The question is which of 11 crystals with the half-Heusler structure that contain platinum has a minimum optical phonon frequency of 166.5 cm⁻¹, within 6.0 cm⁻¹. The minimum optical phonon frequency is calculated one candidate at a time with PBEsol in VASP.

The table below gives the mean nearest-neighbour distance of each candidate, taken from earlier calculations.

```
candidate	mean nearest-neighbour distance (Å)
GdPtBi	2.895
ZrPtGe	2.656
InPtSn	2.773
AlCuPt	2.464
GdPtSb	2.844
TiPtGe	2.563
LiPtSi	2.455
MnGaPt	2.554
PtReSb	2.666
TiCuPt	2.492
TiPtSi	2.529
```

Within crystals with the half-Heusler structure that contain platinum, the mean nearest-neighbour distances and minimum optical phonon frequencies from earlier results mostly move in opposite directions. A larger mean nearest-neighbour distance thus points to a lower minimum optical phonon frequency. This guides which candidate is tried next.

The search begins with TiCuPt, which gives a minimum optical phonon frequency of 130.8 cm⁻¹. The result falls short of the target. So we choose LiPtSi, whose mean nearest-neighbour distance is smaller at 2.455 Å. Its result is 264.3 cm⁻¹. The target is estimated at a mean nearest-neighbour distance of about 2.482 Å by a straight line through the last two points, and AlCuPt, with 2.464 Å, is the closest remaining choice. It gives 170.7 cm⁻¹. This is the crystal that was looked for. No further candidates need to be checked.